Calculations with PBE, carried out in VASP 6.6.1, were used to determine the biaxial strain in the (100) plane at which the mean nearest-neighbour distance of Y4ZrHfO10 (Amm2) equals 2.1354 Å within 0.0010 Å. Calculations are available only at the following settings: 0, +0.75, +1.5 and +2.25 %.

Starting at +2.25 %, the value obtained is 2.1495 Å. As stretching a crystal usually moves its atoms apart, and the value obtained so far was too high, the search continued with +1.5 %. The result was 2.1423 Å. From the last two points, a linear estimate puts the target at roughly +0.78 %. The nearest setting is +0.75 %, where the result is 2.1354 Å. This is within the tolerance, and the search ends here.